Exercise: finding a target minimum direct gap among crystals of four elements

We search 11 crystals of four elements for a minimum direct gap of 2.833 eV, with a tolerance of 0.100 eV, calculating one candidate at a time with HLE17 in VASP 6.6.1. Before these calculations, all structures were relaxed using r2SCAN. The mean atomic mass needs no calculation, as it is known for all candidates. It is shown in the table below.

\begin{tabular}{lr}
\hline
candidate & mean atomic mass (u) \\
\hline
Sc2AlIn2N5 (R-3m) & 41.66 \\
ScAlSb2O6 (R3m) & 41.15 \\
AuCSN (R3m) & 63.76 \\
MgZnHgS3 (P3m1) & 64.41 \\
AlIn2SbAs2 (Cm) & 88.04 \\
ZnGaAgSe3 (Cm) & 79.98 \\
Al3Ga2As4P (Imm2) & 55.11 \\
K2GaInS4 (I-4) & 48.87 \\
Zr2SiGeO8 (I-4m2) & 34.26 \\
Al3GaInAs5 (R3m) & 64.01 \\
AgAu3Bi4O8 (Imm2) & 103.92 \\
\hline
\end{tabular}

To guide the choice, we rely on earlier results for crystals of four elements: where the mean atomic mass is higher, the minimum direct gap is mostly smaller. We start with ZnGaAgSe3. Its minimum direct gap is calculated to be 0.862 eV. This is too low, so the next candidate should have a lower mean atomic mass: K2GaInS4, with 48.87 u. It gives 2.885 eV. The target of 2.833 eV is met within the tolerance, so this is the crystal we wanted.